Finding the biaxial strain in the (0001) plane that gives BN (P-6m2) a chosen volume per atom

Our question is at what biaxial strain in the (0001) plane the volume per atom of BN (P-6m2) reaches 8.94 Å³, allowing a tolerance of 0.05 Å³. To answer it, we run calculations with LDA in SIESTA. Only -3, -1.5, 0, +1.5 and +3 % are available as settings for the runs, and any answer must be chosen from among them.

A first run at -1.5 % gives us 8.17 Å³. Since the result so far is too low and since stretching a crystal usually gives it more volume, the sensible next step is 0 %. Running it gives 8.44 Å³. From a linear estimate based on the latest two runs, the target should be reached at about +2.8 %. We choose +3 % as the nearest setting and obtain 8.97 Å³. The result lies within the tolerance, which means the search is finished. Reaching 8.94 Å³ took three runs.